The question is at what biaxial strain in the (001) plane the mean nearest-neighbour distance of Pt2Si (I4/mmm) equals 2.4849 Å, give or take 0.0005 Å. Each run is a MACE-MPA-0 calculation in MACE 0.3.16. Keep in mind that runs are restricted to -1, -0.5, +0.5 and +1 %.

At +0.5 %, the result is 2.4809 Å.

So far the result is too low. We know that stretching a crystal usually moves its atoms apart. That points to +1 %, which gives 2.4846 Å. That is within the tolerance, so the search stops here.